This search looks for the biaxial strain in the (0001) plane that brings the density of GaSe (P6_3/mmc) to 5.10 g/cm³. A deviation of up to 0.02 g/cm³ is accepted. All runs use PBE+D3(BJ) in GPAW. Only the settings -2.4, -1.2, 0, +1.2 and +2.4 % were available for the runs.

A first calculation at 0 % returns 5.01 g/cm³. The result so far is too low. It is known that stretching a crystal usually lowers its density. The next run therefore uses -2.4 %. It gives 5.19 g/cm³.

By a linear estimate, the target lies at roughly -1.2 %. The run is made at -1.2 %, the nearest available setting. It returns 5.10 g/cm³. The result is within the tolerance. No further runs are needed.